Among 8 crystals of 5 elements, a crystal with a minimum direct gap of 4.521 eV, within 0.200 eV, was sought by calculating the minimum direct gap of one candidate after another with r2SCANh in VASP. All calculations start from geometries that had been relaxed with r2SCAN.

The table below gives the known mean atomic mass of every candidate.

```
candidate      structure  mean atomic mass (u)
RbKInAgCl6         F-43m                    56
RbKNaInCl6         F-43m                    48
Na2ScPCO7         P2_1/m                    20
RbKLiInCl6         F-43m                    46
Cu4Hg2GeSnSe8       Amm2                    92
In2CuAgTe2Se2         C2                   102
BaZrTiSnO6          P4mm                    49
RbKInCuCl6         F-43m                    52
```

Earlier results for crystals of 5 elements show that those with a higher mean atomic mass mostly have a smaller minimum direct gap, and this trend guided the choice.

The first candidate is RbKInAgCl6, whose minimum direct gap comes out as 2.274 eV. Since the value falls short of the target, the next candidate is Na2ScPCO7, whose mean atomic mass is lower at 20 u. Its result is 6.101 eV. This is too high, so a crystal with a higher mean atomic mass is taken next: RbKLiInCl6, with a mean atomic mass of 46 u. It gives 4.383 eV. Its result meets the target of 4.521 eV within the tolerance, which identifies it as the crystal sought.